## Searching crystals that contain scandium for a target Debye temperature

This page follows a search among 14 crystals that contain scandium for a Debye temperature of 838.5 K, within 10.0 K. Each candidate gets its own MACE-MPA-0+D3(BJ) calculation in MACE. The known mean atomic mass of every candidate appears in the following table.

```
candidate,structure,mean atomic mass (u)
ScGa2InO6,P-3m1,39.5
ScAl2GaN4,P4mm,28.1
Ca2ScNbO6,Pmm2,31.4
ScZn2Al2InO8,C2/m,33.7
ScAlInN3,P2_1/m,38.1
KScHf2O6,Amm2,53.7
La2ScAlO6,R-3,44.6
LuSc2AlO6,P-6m2,38.8
ScInO3,R3c,41.6
LaSc2GaO6,R3,39.5
Sc2Se3,C2/m,65.4
LaYScAlO6,R3,39.6
Sc2AlGaO6,R3,28.3
Y2Sc3GaN6,Cm,38.9
```

Earlier results for crystals that contain scandium show that those with a higher mean atomic mass mostly have a lower Debye temperature. We use this to guide the choice.

For LuSc2AlO6, the first candidate, we get 515.5 K. This is too low, so we move to a crystal with a lower mean atomic mass: ScAl2GaN4, with 28.1 u. It gives 831.5 K. This crystal meets the target of 838.5 K, so the search ends after two runs.